MgGeN2 (Pna2_1): choosing the share of Ge replaced by Si to reach a given band gap

I searched for the share of Ge replaced by Si at which the calculated band gap of MgGeN2 (Pna2_1) equals 5.4 eV within 0.1 eV. All runs used mBJ in VASP. The crystal structures were relaxed beforehand with a different method, PBE. I could run the calculations only at the following settings: 0, 25, 50, 75 and 100 %.

The starting point was 50 %, where the value came out as 4.5 eV. The result lay below the target, and with only one run the direction was unclear. A run at 0 % gave 3.8 eV.

Reversing direction, I calculated at 75 % and obtained 4.8 eV. Since the value moved toward the target but fell short, I went further, to 100 %, and obtained 5.3 eV. This is within the tolerance, so the search ended there after four runs.

The runs described above are listed below in the order in which I carried them out.

| share replaced (%) | band gap (eV) |
|---|---|
| 50 | 4.5 |
| 0 | 3.8 |
| 75 | 4.8 |
| 100 | 5.3 |